The question is which of 8 crystals of space group P2_1/m that contain sulfur has a formation energy of −0.45 eV/atom, within 0.01 eV/atom. I calculate the formation energy with PBE+D3(BJ) in Quantum ESPRESSO, one candidate at a time.

For each candidate, the mean atomic mass is already known. The table gives it.

| candidate | mean atomic mass (u) |
|---|---|
| BiSbS3 | 85.38 |
| NaHS | 18.69 |
| AuSO3 | 55.41 |
| SbSI | 93.57 |
| CuSO3 | 28.72 |
| In2SeS | 85.17 |
| SnSeS | 76.58 |
| AgSO3 | 37.59 |

For crystals of space group P2_1/m that contain sulfur, earlier results show the mean atomic mass and the formation energy mostly rising together. I use this to pick the next candidate. I start with BiSbS3, which gives −0.42 eV/atom. Too high, so I move to a lower mean atomic mass. SnSeS has 76.58 u and comes out at −0.45 eV/atom. This lies within the tolerance, so the search ends with this crystal after two runs.